Using PBE0 in PySCF 2.15.1, I searched for the strain along [001] under uniaxial stress that gives LiZnP (half-Heusler) a band gap of 2.471 eV, within 0.009 eV. All structures come from an earlier relaxation with PBEsol. I can give results for -1.5, -1, -0.5 and 0 % only, since these are the settings at which runs are possible.

My first run is at 0 % and yields 2.639 eV. At the extreme setting used first, the computed value is too high. The remaining settings lie on a single side, and −1 % is taken next. It gives 2.524 eV. A straight line through the last two runs reaches the target at about −1.46 %. The nearest available setting is −1.5 %, which gives 2.467 eV. It meets the target of 2.471 eV within the tolerance, so I made no further runs.